Exercise: search 13 crystals that contain ruthenium for a density of 15.77 g/cm³. The tolerance is 0.40 g/cm³. We calculate one candidate at a time with PBE in GPAW.

We already have the mean atomic mass for each crystal. It is shown in the table.

| candidate | structure | mean atomic mass (u) |
|---|---|---|
| Zn4CuRu | P6/mmm | 71.0 |
| NiCu2Ru | Pmm2 | 71.7 |
| Al4AgPtRu2 | R-3m | 76.6 |
| FeRu2Sn | Heusler | 94.2 |
| MgRuAs2 | R3m | 68.8 |
| AlCu2Ru | F-43m | 63.8 |
| Co3RuSi8 | Cmmm | 41.9 |
| NbRuB | P-62m | 68.3 |
| GaNi2Ru | Heusler | 72.0 |
| RuC2 | Pmmn | 41.7 |
| IrRu | CsCl type | 146.6 |
| Ru2P3 | P6_3/mmc | 59.0 |
| RuMoTe2Se2 | P2/m | 101.7 |

We can use a trend found in earlier results for crystals that contain ruthenium. In these crystals, the density is mostly higher where the mean atomic mass is higher. That guides our choice.

Step 1: calculate MgRuAs2. The result is 4.81 g/cm³. This is too low. So we choose a crystal with a higher mean atomic mass: IrRu, with 146.6 u. It gives 16.60 g/cm³. Too high. Next comes RuMoTe2Se2, with a lower mean atomic mass of 101.7 u. It yields 7.75 g/cm³. Step one is to fix the range. By the search rule and the results so far, the mean atomic mass of the wanted crystal lies between 101.7 u and 146.6 u. Step two is to compare the untried candidates with this range. No candidate falls within it. The closest result stays with IrRu, at 16.60 g/cm³.